The energy above the undeformed crystal of InAs (zinc blende) is to be brought to 47 meV/atom, within 2 meV/atom. The required isotropic strain is found by runs with r2SCAN, done in the unnamed code. Calculations can be carried out at -3, -2.5, -2, -1.5, -1 and -0.5 %, and at no other settings.

A first run at -2.5 % gives 31 meV/atom.

The present value is too low. The side to search is set by a known relation: the energy rises as the crystal is deformed further. Accordingly -3 % is used. It yields 46 meV/atom.

This is within the tolerance, and the search ends.